Searching among crystals of space group C2/m for a given minimum direct gap

The aim is to identify, among 10 crystals of space group C2/m, one with a minimum direct gap of 1.376 eV within 0.090 eV, and to this end the candidates are calculated one at a time with HSE06@PBE in GPAW. Before these calculations were carried out, the crystal structures had been relaxed with a different method, PBE. For all candidates the mean atomic mass is known in advance, as the following table shows.

\begin{tabular}{lr}
\hline
candidate & mean atomic mass (u) \\
\hline
Bi4AsBrO4 & 105.5 \\
Mg2As2O7 & 28.2 \\
Pb2TeS & 143.5 \\
AlGa6N7 & 38.8 \\
Na2ZnGeO4 & 31.0 \\
AlGaS3 & 38.6 \\
RbAuBr3 & 104.4 \\
Li6Br3N & 29.5 \\
Mg6ZnCdSe8 & 59.7 \\
AlBiO3 & 56.8 \\
\hline
\end{tabular}

Earlier results for crystals of space group C2/m show that those with a higher mean atomic mass mostly have a smaller minimum direct gap, and this trend guides the choice of candidates.

The search opens with Bi4AsBrO4, for which the minimum direct gap comes to 0.820 eV. Because the value is below the target, Mg6ZnCdSe8 is tried next, since its mean atomic mass of 59.7 u is lower. It returns 1.414 eV. With this result, the crystal in question is identified as the one that was sought, after two runs in total.